# Determination of the pressure required for a target band gap in Si3N4 (P6_3/m)

The band gap of Si3N4 (P6_3/m) was calculated with CP2K at the optB88-vdW level for several values of the pressure, until a value of 4.33 eV was reached within 0.01 eV. The structures used here were obtained from a preceding relaxation with PBEsol. No runs are possible at settings other than 0, 3, 6 and 9 GPa.

A value of 4.44 eV resulted from the initial run at 9 GPa. The first run sat at the edge of the available settings and exceeded the target. The search therefore moved inward to 3 GPa, where the result was 4.37 eV. The target is reached at about -0.4 GPa according to a straight line through the last two results. At 0 GPa, the closest available setting, 4.33 eV was found. With this value, the target is reproduced within the tolerance, and the search was terminated.

A complete list of the runs, given in the order of execution, is provided in the table below.

```
pressure (GPa)  band gap (eV)
9                        4.44
3                        4.37
0                        4.33
```